The task is to find the thickness of a film with (110) faces giving Co (fcc) a mean nearest-neighbour distance of 2.461 Å, to within 0.002 Å. Runs are done with SevenNet-0 in SevenNet. Runs are possible only at 5, 8.7, 12.4 and 16.2 Å.

The first result, at 5 Å, is 2.419 Å. Since the first run, at an extreme setting, came out too low, settings on only one side are left. Next: 12.4 Å, giving 2.454 Å.

The last step went the right way but not far enough, so the next run is at 16.2 Å, further on. It gives 2.462 Å. The result meets the target of 2.461 Å within tolerance, and the search is complete.